Picking a crystal by its formation energy among crystals of space group Pm

Take 10 crystals of space group Pm. We're looking for a formation energy of −1.02 eV/atom, to within 0.04 eV/atom. We compute one candidate at a time, with r2SCAN+D3(BJ) in GPAW. We don't have to calculate the mean atomic mass. It's already known for every candidate:

| candidate | mean atomic mass (u) |
|---|---|
| W2Mo2Te5S3 | 107.8 |
| HfPtSe2S2 | 99.3 |
| Nb2W2Te3Se5 | 110.9 |
| NbMo3SeS7 | 57.0 |
| YTaSe2S4 | 69.5 |
| Hf2Sn2Se5S3 | 90.5 |
| W4As4IBr3 | 116.8 |
| W2Te3Se | 138.2 |
| Sb4Te3Se3 | 110.7 |
| PtSnSe3S | 97.1 |

In crystals of space group Pm, earlier results link the two. A higher mean atomic mass mostly means a higher formation energy. We let that steer the choice.

For Nb2W2Te3Se5, the formation energy is −0.60 eV/atom. That's our starting point. The value is too high, so we move to a lower mean atomic mass. We take Hf2Sn2Se5S3 (90.5 u) and get −1.03 eV/atom. That matches −1.02 eV/atom. This is the one. It took two runs.